We look for the biaxial strain in the (11-20) plane that brings the density of SnC (P6_3mc) to 6.856 g/cm³, allowing a tolerance of 0.020 g/cm³. The calculations use PET-MAD-S 1.6 in UPET. Since calculations could be done at -2.4, -1.6, -0.8 and 0 % only, the question must be answered among these values.

A first calculation at -2.4 % yields 6.976 g/cm³. -0.8 % is the next choice: the value is too high, and stretching a crystal usually lowers its density. It yields 6.827 g/cm³.

The target lies between the results at -2.4 % and -0.8 %, so the next run is at -1.6 %, between the two. It gives 6.902 g/cm³. No available setting meets the tolerance. The neighbouring settings -1.6 % and -0.8 % bracket 6.856 g/cm³, yet both miss it. -0.8 % comes closest, with 6.827 g/cm³, and linear interpolation puts the target at roughly -1.11 %.

The runs described above are listed below in the order in which they were carried out.

```
strain (%)	density (g/cm³)
-2.4	6.976
-0.8	6.827
-1.6	6.902
```